What strain along [11-20] under uniaxial stress puts the volume per atom of CdCl2 (R-3m) at 24.77 Å³? Within 0.01 Å³ is good enough. We try settings one by one with PET-MAD-S 1.6+D3(BJ) in UPET. Runs are possible at 0, +0.8, +1.6 and +2.4 %. That's the full list.

Start with 0 %. It comes out at 24.70 Å³. Right now we are too low. Here is the physics: stretching a crystal usually gives it more volume. That points to +1.6 %. The result is 24.85 Å³. A linear estimate from the last two runs says about +0.75 %. Closest available is +0.8 %. It gives 24.77 Å³. This one is within the tolerance. So we are finished. It took three runs.